# Search over pressure for the change in volume per atom of TiGeO4 (F-43m)

Target: a change in volume per atom of -1.298 % for TiGeO4 (F-43m), to within 0.200 %. Variable: pressure. Calculations: PBEsol, GPAW 26.7.0. Calculations are available only at 1.5, 3, 4.5 and 6 GPa.

The first run, at 3 GPa, gives -2.660 %.

The result lies below the target. To find out which way the value moves, a run at 6 GPa is made, giving -4.983 %.

By a linear estimate from the two latest runs, the target lies at about 1.2 GPa. The run is made at 1.5 GPa, the nearest possible setting, and gives -1.383 %.

This meets the target within the tolerance. No further runs were made.